You vary the share of Pt replaced by Au for Pt (fcc) until its mean nearest-neighbour distance comes to 2.850 Å within 0.006 Å. The calculations run in LAMMPS with EAM. For this task, you pick your runs from 0, 12.5, 50, 75 and 100 % and from nothing else.

The search begins at 0 %, which gives 2.772 Å. The first value is too low, and the setting behind it already lies at the edge of the range. The remaining candidates all lie on one side, and 12.5 % comes next. It yields 2.786 Å.

From a linear estimate, the target lies at about 70 %. You run the nearest setting, 75 %, which gives 2.854 Å. The value is within the tolerance, and the search ends after three runs.